# Search among crystals of space group Cm for a given volume per atom

Target: a volume per atom of 13.021 Å³, within 0.700 Å³, among 13 crystals of space group Cm. Candidates are run one by one with PBEsol in the unnamed code.

Each candidate's mean atomic mass is known beforehand, as listed below.

| candidate | mean atomic mass (u) |
|---|---|
| Lu2AlGaO6 | 54.3 |
| SiSnC2 | 42.7 |
| AlIn6As7 | 88.6 |
| Al5In2Sb6As | 83.6 |
| Zn4Cd3SnO8 | 52.8 |
| SiSn6C5 | 66.7 |
| Na4Mg4Sb3P | 48.8 |
| Ga5As4P | 67.9 |
| Ga2AsN | 57.1 |
| GaIn3AsP3 | 72.8 |
| Ge7SnPb4 | 121.3 |
| TaVAl2O8 | 34.5 |
| Y3AlGa2In2N8 | 48.4 |

Guide for crystals of space group Cm, from earlier results: a higher mean atomic mass mostly comes with a larger volume per atom.

The search starts with GaIn3AsP3, which gives 24.659 Å³. The result exceeds the target, so the search moves to a lower mean atomic mass: TaVAl2O8 (34.5 u) yields 11.244 Å³. On a straight line through the last two points, the target lies near a mean atomic mass of 39.6 u. SiSnC2 (42.7 u) is nearest and yields 12.828 Å³. The match to 13.021 Å³ identifies this crystal as the one sought. Three runs were made in all.